# Solving for pressure: the mean nearest-neighbour distance of AlRh (CsCl type)

For AlRh (CsCl type), we search for the pressure at which the mean nearest-neighbour distance equals 2.5477 Å within 0.0020 Å. All runs use PET-MAD-S 1.6 in UPET 0.3.1. The set of possible settings consists of 0, 2.5, 5 and 7.5 GPa and nothing in between.

We begin with 5 GPa. The result is 2.5579 Å. The current result is too high. We use the fact that pressure usually brings the atoms closer together and choose 7.5 GPa as the next setting. This run gives 2.5472 Å. The run at 7.5 GPa gives 2.5472 Å and meets the target.